Among 14 crystals of space group R3m that contain selenium, we searched for one with an elastic constant C44 of 19.64 GPa to within 0.60 GPa. Each candidate was calculated in turn with PET-MAD-S 1.6+D3(BJ) as implemented in UPET 0.3.1. For each candidate, the formation energy has been calculated previously. The values are collected below.

| candidate | formation energy (eV/atom) |
|---|---|
| Zn2CdHgSe4 | -0.6464 |
| Bi3SbTe3Se3 | -0.3359 |
| ZnPbSe2 | -0.5366 |
| BiAsTe2Se | -0.1868 |
| Bi2TeSeS | -0.4309 |
| Hg7Se3S4 | -0.2509 |
| ScBiTeSe2 | -1.0269 |
| Zn2TeSe | -0.6857 |
| MgZn6Se7 | -0.9392 |
| ScBiTe2Se | -0.9739 |
| Zn3Be2SeS4 | -1.0484 |
| Zn2Cd3Se2S3 | -0.8419 |
| Zn5Te3Se2 | -0.6577 |
| BiSb3Te5Se | -0.1987 |

In earlier results for crystals of space group R3m that contain selenium, crystals whose formation energy is higher mostly have a lower elastic constant C44. We rely on this trend when selecting candidates. We started with BiSb3Te5Se, which gave 20.87 GPa. Since the value was above the target, we chose a crystal with a higher formation energy. The choice was BiAsTe2Se, at -0.1868 eV/atom, which gave 19.27 GPa. It is therefore the crystal that was looked for. The search required two runs.